A screen of crystals that contain zinc for a target band gap

Using PBE0@PBE in GPAW 26.7.0, we went through 17 crystals that contain zinc one candidate at a time, looking for one with a band gap of 3.94 eV, within 0.09 eV. Before the calculations reported here, each structure was relaxed with PBE. The mean atomic mass of each candidate is already available, as the following table shows.

```
candidate           mean atomic mass (u)
Zn5CdSe6 (P3m1)                     76.1
ZnSiN2 (P3m1)                       30.4
Na4Zn2GeSnO8 (P-1)                  33.9
Ba2ZnBiAs (Ima2)                   124.8
K2Zn3P2I2 (Ima2)                    65.6
MgZnCdO3 (Cm)                       41.7
ZnCd2SeS2 (P3m1)                    72.2
ZnS (wurtzite)                      48.7
ZnSn2PbO6 (Cm)                      60.6
Na2ZnSnO4 (C2/m)                    36.8
ZnSnO3 (R-3)                        46.4
ZnF2 (Pbcn)                         34.5
MgZn2CdO4 (Amm2)                    41.4
ZnO (rock salt)                     40.7
Zn2TeS (P-4m2)                      72.6
MgZn5O6 (Cm)                        37.3
MgZnO2 (C2/m)                       30.4
```

Earlier results for crystals that contain zinc show that those with a higher mean atomic mass mostly have a smaller band gap, and we use this to guide the choice among them.

First in line is MgZnO2. Its band gap is 4.52 eV. Being above the target, this calls for a candidate with a higher mean atomic mass. MgZnCdO3, at 41.7 u, gives 3.11 eV. The last two results, joined by a straight line, suggest a mean atomic mass of about 35.0 u. Among the remaining crystals, ZnF2 with 34.5 u is closest. Its result is 6.87 eV. Following a straight line through the previous two results, the target lies at a mean atomic mass of about 40.1 u. We therefore take ZnO, whose mean atomic mass of 40.7 u is closest among the rest, and obtain 3.19 eV. The result falls short of the target, which points to a lower mean atomic mass. We therefore take Na2ZnSnO4 (36.8 u) and obtain 3.98 eV. That result lies within the tolerance, which makes this crystal the one sought. The search took five runs in total.